The task is to find the pressure that brings the lattice parameter a of NaLaHf2O6 (Amm2) to 8.1991 Å, within 0.0040 Å, using PBE in VASP. Before guessing, remember that the setting can only be 0, 2, 4 and 6 GPa, because those are the runs we are able to do.

First we try 0 GPa, which gives 8.2784 Å. Here is the reasoning. The value is too high, and pressure usually shortens the lattice parameters. Following that, we pick 2 GPa and get 8.2504 Å.

Drawing a straight line through these two points, the target falls at roughly 5.7 GPa. We go to 6 GPa, the closest setting we can use, and get 8.1996 Å. So 6 GPa is our answer, with 8.1996 Å, found in three runs.

Here are all the runs from above, listed in the order they were done.

| pressure (GPa) | a (Å) |
|---|---|
| 0 | 8.2784 |
| 2 | 8.2504 |
| 6 | 8.1996 |